LuYSi2O7 (C2): minimum direct gap against strain along [001] under uniaxial stress

At which strain along [001] under uniaxial stress does the minimum direct gap of LuYSi2O7 (C2) come to 4.651 eV? The answer is found by calculations with PBEsol in VASP. A deviation of up to 0.006 eV is accepted. Runs are possible only at the following settings: -1.6, -0.8, 0, +0.8 and +1.6 %.

At +1.6 %, the first run gives 4.759 eV. With 0 %, the second run gives 4.712 eV. It is chosen because the first run, made at the end of the range, gave a value that is too high. Only one side of the range was left to search. A straight line through the last two runs reaches the target at about −2.08 %. The nearest available setting is −1.6 %. The run at −1.6 % gives 4.649 eV. This value lies within the tolerance. The search is complete after three runs.